The c-axis thermal expansion coefficient at 300 K of 12 crystals of space group P4/nmm is to be calculated with PBEsol in VASP, one candidate at a time, until one meets 14.1 ×10⁻⁶/K within 1.0 ×10⁻⁶/K. The Debye temperature of each candidate is known from earlier calculations and is listed in the following table.

```json
[
  {"candidate": "HfSnSe", "elastic Debye temperature (K)": 286},
  {"candidate": "LiBeSb", "elastic Debye temperature (K)": 294},
  {"candidate": "KZnSb", "elastic Debye temperature (K)": 190},
  {"candidate": "KCdBi", "elastic Debye temperature (K)": 138},
  {"candidate": "KCdAs", "elastic Debye temperature (K)": 213},
  {"candidate": "SrClF", "elastic Debye temperature (K)": 317},
  {"candidate": "PbClF", "elastic Debye temperature (K)": 211},
  {"candidate": "KCdSb", "elastic Debye temperature (K)": 173},
  {"candidate": "KCdP", "elastic Debye temperature (K)": 249},
  {"candidate": "KMgSb", "elastic Debye temperature (K)": 226},
  {"candidate": "TaSiAs", "elastic Debye temperature (K)": 439},
  {"candidate": "HfSiO", "elastic Debye temperature (K)": 495}
]
```

Earlier results for crystals of space group P4/nmm show that those with a higher Debye temperature mostly have a smaller c-axis thermal expansion coefficient at 300 K, and this guided the choice of candidates.

The first candidate is PbClF, whose c-axis thermal expansion coefficient at 300 K comes out as 23.6 ×10⁻⁶/K. To bring the result down, we choose a crystal with a higher Debye temperature, SrClF at 317 K, which gives 13.4 ×10⁻⁶/K. This is the crystal that was sought, and the search ends here.